For InTlCo4 (P-6m2) we ask which pressure gives a mean nearest-neighbour distance of 2.4467 Å within 0.0010 Å. The answer comes from a series of LDA calculations carried out in VASP 6.6.1. We can only run the calculation at the following settings: 0, 2, 4 and 6 GPa.

The first run, at 0 GPa, gives 2.4618 Å. The current value is too high, and since pressure usually brings the atoms closer together, we choose 4 GPa for the next run. It yields 2.4474 Å. This matches the target of 2.4467 Å within the tolerance, so the search stops after two runs.